For AlInAs2 (R3m), the biaxial strain in the (0001) plane is varied until the calculated mean nearest-neighbour distance equals 2.5111 Å within 0.0006 Å. All runs use PBEsol in VASP. Calculations are available only at the settings -0.5, 0, +0.5 and +1 %.

A first calculation at 0 % gives a value of 2.5147 Å. At this stage the value was too high. It is known that stretching a crystal usually moves its atoms apart. The search therefore turned to -0.5 %, and the result was 2.5109 Å. The result falls within the tolerance, which ends the search after two runs. Between the runs, an interpolated estimate gives about -0.474 % as the setting for exactly 2.5111 Å.